Finding the biaxial strain in the (0001) plane that gives RbVCl3 (P6_3/mmc) a chosen volume per atom

The aim is to find the biaxial strain in the (0001) plane at which RbVCl3 (P6_3/mmc) has a volume per atom of 28.669 Å³, within 0.060 Å³. The runs were made with PBE in VASP. Calculations can be run only at the settings 0, +0.75, +1.5 and +2.25 %, so the answer has to be taken from among these values.

A first run is made at 0 %. It gives 27.575 Å³. Here the value is too low, and stretching a crystal usually gives it more volume. This points to +0.75 % as the next setting, which yields 27.938 Å³. Following a straight line through the last two runs, the target lies near +2.26 %. The next run uses +2.25 %, the nearest setting, and gives 28.677 Å³. This meets the target of 28.669 Å³ within the tolerance, and no further runs are needed.